The goal is a mean nearest-neighbour distance of 1.9554 Å for CuO (P4_2/mmc), within 0.0005 Å. We look for the biaxial strain in the (001) plane that gives it. The runs use MACE-MPA-0 in MACE. There are runs at -2.25, -1.5, -0.75 and 0 %. Those are the only settings we can use.

We start at 0 %. The result is 1.9591 Å.

The value came out too high. What we know is that stretching a crystal usually moves its atoms apart. So -1.5 % is the sensible next step. It gives 1.9517 Å.

Draw a straight line through the last two runs. It hits the target at about -0.75 %. The nearest setting we can use is -0.75 %, and it gives 1.9553 Å.

That result falls inside the tolerance. The search ends here, with three runs in total.